How strain along [001] under uniaxial stress controls the volume per atom of Ti3CrCN3 (Cm)

Goal of this search: a volume per atom of 9.069 Å³ for Ti3CrCN3 (Cm), with a tolerance of 0.007 Å³. The setting varied is strain along [001] under uniaxial stress. Calculations use PBEsol in the unnamed plane-wave code. Each run must use one of the listed settings. These are -3, -2, -1 and 0 %.

First try: 0 %. This gives 9.172 Å³.

We know that stretching a crystal usually gives it more volume. The current value is too high. This points to -2 % as the next setting. The result is 9.073 Å³. It meets the tolerance. In total the search took two runs.